## Biaxial strain in the (100) plane required for a target minimum direct gap of SiO2 (C222_1)

The biaxial strain in the (100) plane is sought at which SiO2 (C222_1) has a minimum direct gap of 5.722 eV within 0.004 eV. Each run is a PBEsol+D3 calculation in GPAW. The crystal structures were relaxed beforehand with r2SCAN. Settings other than -4.5, -3, -1.5 and 0 % are not available.

The search begins at -4.5 %, giving 5.803 eV. Since the first run, at an extreme setting, came out too high, only the settings on one side remain. Setting -1.5 % follows and gives 5.770 eV. Right direction, too short a step. The next run, further on at 0 %, gives 5.720 eV. With 5.720 eV at 0 %, the target is reached after three runs. Interpolation between the runs puts exactly 5.722 eV at about -0.06 %.